**Screening crystals that contain iron for a target density of states near the Fermi level**

Task: find which of 15 crystals that contain iron has a density of states near the Fermi level of 0.48 states/eV per atom, within 0.02 states/eV per atom. The density of states near the Fermi level is calculated for one candidate at a time, with r2SCAN in the unnamed plane-wave code. Known mean atomic mass for all candidates:

\begin{tabular}{lrr}
\hline
candidate & structure & mean atomic mass (u) \\
\hline
FePt & CsCl type & 125.5 \\
FePt3 & Cu3Au type & 160.3 \\
Fe4Ni3 & C2/m & 57.1 \\
Mn3Fe3Sn2 & P-6m2 & 71.2 \\
InFeCo2 & Heusler & 72.1 \\
Ba2Fe2H2Se2O & I4/mmm & 62.5 \\
MnFePt6 & Fm-3m & 160.2 \\
Ba2Fe2Se2Cl2O & I4/mmm & 70.1 \\
Sc2Al4FeGe2 & I4/mmm & 44.3 \\
MnFe3 & Cu3Au type & 55.6 \\
Fe2PtSi & F-43m & 83.7 \\
FePdPt2 & P4/mmm & 138.1 \\
AlGaFe3 & R-3m & 52.8 \\
MnFeNi3Pd3 & Pmmm & 75.8 \\
Sr2FeBiO6 & Fm-3m & 53.6 \\
\hline
\end{tabular}

The choice follows a trend seen in earlier results. For crystals that contain iron, those with a higher mean atomic mass mostly have a higher density of states near the Fermi level.

First candidate: FePt. Its density of states near the Fermi level is 1.08 states/eV per atom.

Above target. Next candidate: Sc2Al4FeGe2, whose mean atomic mass is lower at 44.3 u. Result: 0.41 states/eV per atom.

Linear estimate from the last two results: mean atomic mass near 52.8 u. Closest remaining candidate: AlGaFe3, at 52.8 u. Result: 0.47 states/eV per atom.

That matches the target of 0.48 states/eV per atom. This is the crystal sought.